## Searching among crystals that contain arsenic for a wanted minimum direct gap

Out of 12 crystals that contain arsenic, we look for a crystal whose minimum direct gap comes to 1.79 eV, allowing 0.07 eV. Its minimum direct gap is computed candidate by candidate with PBE in GPAW. The table below lists, for each candidate, the formation energy obtained in earlier calculations.

| candidate | structure | formation energy (eV/atom) |
|---|---|---|
| RbLaAl2As2 | Pm | -0.486 |
| Al4SbAs2P | P3m1 | -0.397 |
| MgAgAsS3 | Cc | -0.539 |
| Li3Sc2AlAs3I3 | P31m | -0.936 |
| ZnCdAs4 | F222 | -0.089 |
| Al4As3P | Cm | -0.518 |
| Li4Zn4AsP3 | P-43m | -0.552 |
| Al8AsP7 | Pmm2 | -0.614 |
| K2Ca2BiAs | P4mm | -0.770 |
| Al2GaAs3 | Imm2 | -0.436 |
| RuAs2 | Pnnm | -0.378 |
| SrAs2H4O8 | P-1 | -1.421 |

The choice of candidates is guided by what earlier results show for crystals that contain arsenic, namely that those with a higher formation energy mostly have a smaller minimum direct gap.

1. Our first calculation is for MgAgAsS3, and it returns a minimum direct gap of 2.13 eV.
2. Because the last value is too high, the next candidate should have a higher formation energy. Al2GaAs3, at -0.436 eV/atom, is chosen and yields 1.19 eV.
3. The result falls short of the target. We therefore choose Al4As3P, with its lower formation energy of -0.518 eV/atom, and the calculation gives 1.76 eV.

With that, the search is over, since this crystal matches the target within the tolerance after three runs.